For Sr2TiNbO6 (P4/mmm), which strain along [001] under uniaxial stress brings the density to 5.403 g/cm³? We accept a result within 0.007 g/cm³. Calculations are done with PBEsol, using CP2K 2026.2. The setting is limited to a fixed set. It can take -2, -1, 0, +1 and +2 %, and nothing in between.

At +2 %, the first run gives 5.366 g/cm³. We try 0 % next, because the value is too low and stretching a crystal usually lowers its density. The run gives 5.431 g/cm³. The last two runs define a straight line. It meets the target at roughly +0.9 %. At +1 %, the nearest setting, we get 5.399 g/cm³. Close enough. The search stops after three runs.